**Setting the volume per atom of ZrN (rock salt) by strain along [001] under uniaxial stress**

This search finds the strain along [001] under uniaxial stress that gives ZrN (rock salt) a volume per atom of 11.88 Å³, within 0.01 Å³. Each run is a PET-OMAD-S calculation in UPET 0.3.1. The accessible settings are limited to 0, +0.75, +1.5 and +2.25 %.

At 0 %, the first run yields 11.78 Å³.

The value so far is too low. Since stretching a crystal usually gives it more volume, the next run uses +0.75 %, which gives 11.84 Å³.

A straight line through the two latest results meets the target near +1.25 %, so the next run uses +1.5 % and gives 11.90 Å³.

No available setting reaches 11.88 Å³ within tolerance. The target lies between the results for +0.75 % and +1.5 %, and +1.5 % is the closer, at 11.90 Å³. A linear estimate places the target at about +1.25 %.